Target: a density of 4.62 g/cm³, within 0.04 g/cm³, among 10 crystals that contain sulfur. Calculations are PBE+D3(BJ) in CP2K, one candidate per run.

The table below gives the mean atomic mass of each candidate, which I already had.

| candidate | structure | mean atomic mass (u) |
|---|---|---|
| Sn4Te2SeS5 | Pm | 81 |
| LaAgSO | P4/nmm | 74 |
| Cd2SeSO8 | Amm2 | 39 |
| In2CuPS2 | I-4m2 | 65 |
| Sn2SeS3 | Cm | 69 |
| Cd3Se2S | Imm2 | 88 |
| Zn2TeS | P3m1 | 73 |
| In4SeS3 | Pm | 79 |
| Cd2HgSeS2 | P3m1 | 95 |
| Zn3CdTeS3 | Pmm2 | 67 |

From what I have seen before for crystals that contain sulfur, the mean atomic mass and the density tend to rise together. I pick candidates on that basis.

First run: In2CuPS2, with a density of 4.74 g/cm³. To bring the value down I chose Cd2SeSO8, whose mean atomic mass of 39 u is lower. Its result is 4.59 g/cm³. This is within tolerance, so the search ends here after two runs.